Sc (hcp): setting the density of states near the Fermi level by varying the pressure

A density of states near the Fermi level of 1.793 states/eV per atom, within 0.007 states/eV per atom, is targeted for Sc (hcp) by varying the pressure. All runs were made in GPAW with LDA. The available settings are limited to 0, 2, 4 and 6 GPa.

At 0 GPa, a value of 1.849 states/eV per atom is obtained.

A result that is too high at the edge of the range leaves only one direction open. Accordingly, 2 GPa was chosen next, giving 1.794 states/eV per atom.

This falls within the tolerance, so the search is complete after two runs.